## Searching among films with (111) faces for a chosen maximum atomic spin moment

Among 11 films with (111) faces, the aim is to find one with a maximum atomic spin moment of 3.0 μB, within 0.1 μB. The maximum atomic spin moment is calculated with LDA in SIESTA, one candidate at a time. The geometries used here come from an earlier relaxation with PBE. The starting point is the density of states near the Fermi level of each candidate, taken from earlier calculations. The table lists them.

| candidate | crystal structure | film | DOS within 0.2 eV of the Fermi level (states/eV per atom) |
|---|---|---|---|
| Ni(111) | fcc | 6.1 Å | 2.047 |
| Ta9Fe2(111) | – | 10 Å, Fe at the surface | 1.436 |
| Ga2Fe3Pt3(111) | – | 8 Å, Pt at the surface | 0.778 |
| Fe(111) | bcc | 6.5 Å | 1.203 |
| Ni3Pt(111) | Cu3Au type | 8.4 Å | 1.853 |
| Mn3Ga2Fe3(111) | – | 8 Å, Mn at the surface | 1.284 |
| MnPt3(111) | Cu3Au type | 9.1 Å | 1.047 |
| VAg3(111) | Cu3Au type | 7.2 Å | 0.982 |
| Ga2Fe3Ni3(111) | – | 8 Å, Ni at the surface | 0.861 |
| GaFe3(111) | – | 8 Å, Fe at the surface | 0.971 |
| NiPt3(111) | Cu3Au type | 9.0 Å | 1.818 |

Earlier work on films with (111) faces links the density of states near the Fermi level to the maximum atomic spin moment inversely. Where the density of states near the Fermi level is higher, the maximum atomic spin moment mostly falls. This guides the selection. For the first candidate, Ni3Pt(111), the maximum atomic spin moment is 0.7 μB. The target lies above this value. The next crystal should have a lower density of states near the Fermi level, and VAg3(111), at 0.982 states/eV per atom, is chosen. Its result is 3.0 μB. With this result the sought crystal is found. The search is complete.